Using r2SCAN in VASP 6.6.1, we look for the pressure that brings the density of InBSbP (R3m) to 5.64 g/cm³, within 0.02 g/cm³. The set of possible runs is fixed: 0, 1.5, 3 and 6 GPa.

We start at 0 GPa, which gives 5.27 g/cm³. The value so far is too low. Since pressure raises the density, the next run moves to 1.5 GPa, which gives 5.37 g/cm³.

A linear estimate from the last two runs gives about 5.5 GPa. The nearest setting we can use is 6 GPa, and it yields 5.64 g/cm³. That is within the tolerance, and the search is complete.